We look for the pressure that brings the lattice parameter c of Al2Co (P-3m1) to 5.9460 Å, within 0.0040 Å, using MACE-MPA-0 calculations in MACE. Each candidate setting must come from this list: 0, 2, 4 and 8 GPa.

We start at 0 GPa and obtain 5.9666 Å. So far the result is too high, and physics points the way: pressure usually shortens the lattice parameters. The search therefore tries 2 GPa and obtains 5.9453 Å.

The value falls inside the tolerance around the target, which ends the search after two runs. Between the runs, an interpolation puts the exact target of 5.9460 Å at about 1.93 GPa.